Which of 12 crystals that contain zirconium has a minimum direct gap of 0.924 eV, within 0.200 eV? I calculated the minimum direct gap with r2SCAN+rVV10 in VASP, one candidate at a time.

Values of the formation energy from earlier calculations are available for all candidates. They are listed here.

| candidate | formation energy (eV/atom) |
|---|---|
| ZrGeO3 (I4/m) | -2.5539 |
| Mg2ZrSiO6 (R3) | -3.2305 |
| Ba2ZrTiO6 (P4mm) | -3.6267 |
| ZrHf3O8 (P-4m2) | -3.9212 |
| ZrTiPb2O6 (Fm-3m) | -2.7196 |
| ZrTiGe2O8 (I-4m2) | -2.6432 |
| Zr2HfSnSe8 (C2/m) | -1.2603 |
| ZrS2 (CdI2 type) | -1.8639 |
| ZrSeS (P3m1) | -1.7189 |
| ZrSn2Se3S3 (Cm) | -0.8645 |
| Ce2ZrO6 (P-3m1) | -3.7992 |
| Zr2SN2 (P-3m1) | -2.0892 |

For crystals that contain zirconium, earlier results indicate that a higher formation energy mostly goes with a smaller value of minimum direct gap, and I chose the candidates with this in mind.

A first run for Ba2ZrTiO6 gives 2.899 eV.

Too high, so I looked for a higher formation energy and took Zr2SN2 (-2.0892 eV/atom). The result is 1.949 eV.

That is too high, so I turned next to a crystal with a higher formation energy: Zr2HfSnSe8, whose formation energy is -1.2603 eV/atom. It gives 0.876 eV.

So this is the crystal that the search was meant to find, reached after three runs.